**Target density in crystals that contain indium**

Using optB88-vdW in CP2K 2026.2, the density is calculated for candidates from 16 crystals that contain indium in turn until one lies within 0.1 g/cm³ of 4.0 g/cm³. Each candidate's mean atomic mass is known beforehand and is given in the table below.

| candidate | structure | mean atomic mass (u) |
|---|---|---|
| Al3In2As3P2 | R3m | 59.73 |
| InAgO2 | R-3m | 63.67 |
| Al2GaInSe6 | P-3m1 | 71.23 |
| AlGaIn2P4 | Pm | 56.28 |
| GaInCdO4 | R3m | 51.56 |
| GaIn2AsP2 | Cm | 72.71 |
| ScInPI | P4mm | 79.41 |
| In4P3Cl3 | P-1 | 65.86 |
| InAlSb2 | P3m1 | 96.33 |
| In6Sb3AsP2 | P31m | 99.26 |
| LaIn2 | Imma | 122.85 |
| NaInSe2 | R-3m | 73.94 |
| InS | R3m | 73.44 |
| InRh | CsCl type | 108.86 |
| InBi | zinc blende | 161.90 |
| Ga2In3As5 | R3m | 85.85 |

For crystals that contain indium, earlier results link a higher mean atomic mass with a higher density in most cases. Candidates are picked on that basis.

The first calculation, for In6Sb3AsP2, yields a density of 5.1 g/cm³.

Above target. Next is ScInPI, chosen for its lower mean atomic mass (79.41 u), with the result 4.3 g/cm³.

The value exceeds the target, so the search moves to a lower mean atomic mass. NaInSe2, at 73.94 u, gives 4.9 g/cm³.

The rule of thumb fails for NaInSe2, whose result lies further from the target. The mean atomic mass is thus not decisive on its own, and further candidates are calculated. Since the value is above the target, a crystal with a lower mean atomic mass is chosen next. This is Al3In2As3P2 (59.73 u), which gives 4.0 g/cm³.

This is within the tolerance. The search ends after four runs with this crystal.